**NiS (NiAs type): share of Ni replaced by Cu required for a given distance to the site's neighbours**

This search determined the share of Ni replaced by Cu at which the distance to the site's neighbours of NiS (NiAs type) equalled 2.4273 Å within 0.0030 Å, using PBEsol in CP2K 2026.2. At no setting other than 0, 5.56, 8.33 and 16.67 % was a run possible.

Starting at 8.33 %, the calculation returned 2.4436 Å. The result was too high, and by itself it could not show the direction to take. A run at 16.67 % followed and gave 2.4471 Å.

The previous step had gone the wrong way. With the direction reversed, the next run at 0 % gave 2.3933 Å. Next came 5.56 %, between 0 % and 8.33 %, whose results lay on either side of the target. It gave 2.4263 Å. The result lay within the tolerance around the target of 2.4273 Å, so no further run was made.

Each of the runs described above appears in the table below, in the order in which it was made.

```json
[
  {"share replaced (%)": 8.33, "mean distance to neighbours (Å)": 2.4436},
  {"share replaced (%)": 16.67, "mean distance to neighbours (Å)": 2.4471},
  {"share replaced (%)": 0, "mean distance to neighbours (Å)": 2.3933},
  {"share replaced (%)": 5.56, "mean distance to neighbours (Å)": 2.4263}
]
```